Target for Au4Pd (C2/m): a density of 17.708 g/cm³, within 0.020 g/cm³. I change the biaxial strain in the (010) plane and calculate each setting with PBEsol in Quantum ESPRESSO 7.5. The settings open to me are -3, -1.5, 0, +1.5 and +3 %, and nothing else.

At 0 % the result is 18.051 g/cm³. The current value is too high, and stretching a crystal usually lowers its density. That points me to +1.5 %, which came out at 17.941 g/cm³. A straight line through the last two runs reaches the target at about +4.7 %. The nearest setting available is +3 %, which gives 17.716 g/cm³. Good enough: the result is within tolerance, and I made three runs in total.

I list every run so far below, in the order in which it was made.

| strain (%) | density (g/cm³) |
|---|---|
| 0 | 18.051 |
| 1.5 | 17.941 |
| 3 | 17.716 |